Using the unnamed code with r2SCAN, we search for the strain along [0001] under uniaxial stress that brings the minimum direct gap of Ge3N4 (P6_3/m) to 2.692 eV within 0.004 eV. The accessible settings are restricted to -1.6, -0.8, 0, +0.8 and +1.6 %.

Starting from 0 %, the calculation gives 2.666 eV. This is too low, and one run does not show which direction raises it. A second run at -0.8 % gives 2.685 eV. The change was in the right direction but too small. Moving further, to -1.6 %, yields 2.694 eV. This lies within the tolerance, and the search ends after three runs. Between the runs, the exact value of 2.692 eV corresponds to about -1.422 %.